We sought the share of Ge replaced by Si at which Ge3N4 (I-43d) had a formation energy of -1.1036 eV/atom, within 0.0600 eV/atom, and answered the question with PBEsol in SIESTA. Calculations could be performed at 0, 33.3, 50, 83.3 and 100 %, and at these settings alone.

The first run, at 0 %, gave -0.1780 eV/atom. The first run used the extreme setting at one end of the available range, and its value was already too high. Only settings on one side of it could therefore bring the value down, and the next run used 50 %, which gave -0.7311 eV/atom. A linear estimate from the last two runs placed the target near 84 %. The run was made at the nearest available setting, 83.3 %, and gave -1.0999 eV/atom. Since the value was within the tolerance, the search concluded, having required three runs in all.